This example asks at which pressure the lattice parameter c of Co3PtSi2Ge2 (Pm) equals 5.921 Å, to within 0.005 Å. We answer it by calculations in VASP with LDA. Calculations are available only at the following settings: 0, 3, 6 and 12 GPa.

At 0 GPa, the first calculation gives 5.948 Å. The value so far is too high. Since pressure usually shortens the lattice parameters, the next setting should lie on the side this indicates, so we try 6 GPa. It gives 5.897 Å. If we draw a straight line through the last two results, it meets the target near 3.2 GPa. We run at 3 GPa, the closest setting available, and obtain 5.922 Å. That is close enough to 5.921 Å, and the search stops after three runs.